The goal is a lattice parameter c of 5.8504 Å for La4SeS3O4 (Cm), within 0.0060 Å. We vary the pressure and calculate with PET-MAD-S 1.6 in UPET 0.3.1. Calculations are available only at 0, 2, 4 and 6 GPa.

A first run at 4 GPa yields 5.8872 Å.

The current result is too high. It is known that pressure usually shortens the lattice parameters. The search therefore moves to 6 GPa, which gives 5.8530 Å. It matches the target of 5.8504 Å within the tolerance. No further runs are needed.